The question was which of 11 crystals that contain sulfur had a band gap of 2.72 eV, within 0.06 eV. The band gap was calculated for one candidate at a time with sX-LDA in VASP. These calculations were based on structures that had earlier been relaxed with HSE06. The mean atomic mass of each candidate was already known and is listed in the following table.

```
candidate,structure,mean atomic mass (u)
CdS,wurtzite,72.2
AgGaS2,I-42d,60.4
ScInAg2S4,P222_1,63.0
Al3GaAg4S8,C2,52.4
In2S3,R-3c,65.2
Ga2CuPS2,I-4m2,49.7
SnS2,I-42d,60.9
AlAgS2,I-42d,49.7
CuAgHgGeS4,I-4,71.6
AlGaAg2S4,I-4,55.1
Cu2HgGeS4,I-42m,66.1
```

Among crystals that contain sulfur, earlier results had shown that a higher mean atomic mass was mostly accompanied by a smaller band gap. I used this to choose the next candidate.

Starting with In2S3, the band gap was found to be 1.02 eV. The result was too low. A candidate with a lower mean atomic mass was therefore chosen, AlAgS2 at 49.7 u, and it gave 2.88 eV. Since the result was too high, the next candidate was chosen with a higher mean atomic mass. This was AlGaAg2S4 (55.1 u), which gave 2.49 eV. A straight line through the last two results placed the target at a mean atomic mass of about 51.9 u. Of the remaining candidates, Al3GaAg4S8 came nearest, with 52.4 u, and gave 2.68 eV. This crystal therefore matched the target of 2.72 eV, and the search was complete after four runs.